The task is to find the share of Ga replaced by Al at which Ga3Sb2As (I-4m2) has a density of 4.44 g/cm³, within 0.07 g/cm³. The runs use LDA in GPAW 26.7.0. Only the following settings are available: 0, 16.7, 50, 83.3 and 100 %.

A first calculation at 100 % yields 4.21 g/cm³.

The first run used a setting at one end of the range. Its result was too low. Only settings on one side remain. The next run uses 83.3 % and gives 4.44 g/cm³. The target was 4.44 g/cm³. This result is within the tolerance, so the search ends.